# Choice of the strain along [010] under uniaxial stress for a prescribed Fermi velocity of NbRh (Pmma)

The target is a Fermi velocity of 4.311 ×10⁵ m/s ± 0.020 ×10⁵ m/s for NbRh (Pmma). The strain along [010] under uniaxial stress is varied and each setting is evaluated with r2SCAN in GPAW. Calculations are available only at the following settings: -2, -1, 0, +1 and +2 %.

The first run, at 0 %, gives 4.202 ×10⁵ m/s. Since the value is too low and its dependence on the setting is unknown, a second point at +1 % is calculated: 4.098 ×10⁵ m/s. From a straight line through the last two runs, the target lies at about -1.0 %. The run at -1 %, the closest available setting, gives 4.298 ×10⁵ m/s. The setting -1 % yields 4.298 ×10⁵ m/s, which satisfies the target of 4.311 ×10⁵ m/s. Three runs were needed.